This memo records a search for the biaxial strain in the (0001) plane at which In2Fe3 (R-3m) has a density of 8.27 g/cm³, within 0.01 g/cm³, using PET-OMat-S in UPET. The set of permitted settings is -0.5, 0, +0.5 and +1 %. Runs outside this set are not possible.

The first run, at 0 %, gives 8.21 g/cm³. The current value is too low. Since stretching a crystal usually lowers its density, the next run uses -0.5 %. It gives 8.27 g/cm³. This is within tolerance of the target, and the search ends.